We want the biaxial strain in the (001) plane at which La3AlC (Pm-3m) has a density of 5.37 g/cm³. A deviation of up to 0.02 g/cm³ is acceptable. The calculations use PBE in VASP. Runs are available only at -3, -1.5, 0, +1.5 and +3 %.

First run: at -1.5 %, the result is 5.49 g/cm³.
At this point the value is too high. A known fact helps here: stretching a crystal usually lowers its density. It points the search toward 0 %. The value for 0 % is 5.37 g/cm³.
The result is close enough to 5.37 g/cm³. The search is complete after two runs.